The biaxial strain in the (001) plane at which Zr4HfO10 (I4/mmm) reaches a given effective electron mass

The runs below search for the biaxial strain in the (001) plane that gives Zr4HfO10 (I4/mmm) an effective electron mass of 0.780 mₑ, allowing 0.007 mₑ either way. They were done with SCAN in VASP. The calculations use structures that had first been relaxed with PBEsol. Within this data set, results can only be looked up at -2.25, -1.5, -0.75 and 0 %.

At −2.25 %, the first calculation gives 0.739 mₑ. The first run used a setting at one end of the available range, and its value came out too low. Only settings on one side of it remain, so the next run uses −1.5 %. It gives 0.780 mₑ. This meets the target of 0.780 mₑ within the tolerance. The search took two runs in total.